Using SIESTA with vdW-DF2, the electron affinity is calculated for candidates from 8 films that contain germanium, one at a time, until one reaches 3.544 eV within 0.100 eV. Prior to these calculations, all structures had been relaxed using PBE. Earlier calculations give the following values of band gap for the candidates.

```
candidate       crystal structure              film  band gap (eV)
SiGe(001)                    Pmma  11.2 Å, H-capped            1.4
ZnGeN2(11-20)                 R3m             8.1 Å            0.4
GeSnO4(010)                  Cmmm            13.3 Å            0.6
ZnGeSeC(11-20)                R3m             7.1 Å            0.5
SiGeO4(110)                C222_1             5.1 Å            4.1
TiGeO4(010)                  Cmmm             9.8 Å            0.6
SiGe2(100)                  I-4m2   6.0 Å, H-capped            1.5
GeSnS2(010)                    Cm             5.9 Å            0.8
```

Previous results show a tendency, within films that contain germanium, for a larger band gap to go with a smaller electron affinity. This informs the order in which candidates are examined.

A first calculation, for ZnGeN2(11-20), returns 5.422 eV. This is too high, so a crystal with a larger band gap comes next: SiGe2(100), whose band gap is 1.5 eV. It gives 3.536 eV. This crystal is therefore the one being looked for.